The question was at which biaxial strain in the (001) plane the mean nearest-neighbour distance of Sc3CoC4 (Immm) would reach 1.8737 Å, within 0.0006 Å, and we answered it with PBEsol calculations in VASP. Only the settings 0, +1.5, +3 and +4.5 % are admissible for the calculations.

We started at 0 % and got 1.8611 Å. At this point the value was too low. We knew that stretching a crystal usually moves its atoms apart, so we moved to +3 %, which gave 1.8703 Å. From the last two runs, a linear estimate gave about +4.1 %. We could not run exactly there, so we took +4.5 % and got 1.8738 Å. This was close enough to 1.8737 Å, so no further runs were needed.

For reference, this is every run we made, listed in the order we made them.

| strain (%) | mean nearest-neighbour distance (Å) |
|---|---|
| 0 | 1.8611 |
| 3 | 1.8703 |
| 4.5 | 1.8738 |